Finding the biaxial strain in the (110) plane that gives Mg2Si (antifluorite) a chosen mean nearest-neighbour distance

The aim was to find the biaxial strain in the (110) plane that brings the mean nearest-neighbour distance of Mg2Si (antifluorite) to 2.713 Å, within 0.001 Å. I calculated it with LDA in Quantum ESPRESSO 7.5. Only the settings -1, -0.5, 0, +0.5 and +1 % are open to calculation here.

At 0 %, the first run gives 2.709 Å. So far the value is too low. Since stretching a crystal usually moves its atoms apart, I moved to +0.5 %, which gives 2.711 Å. A straight line through the two latest runs points to about +1.00 %. The nearest available setting is +1 %, where I obtained 2.713 Å. I accepted this value, since it lies within the tolerance, and made no further runs.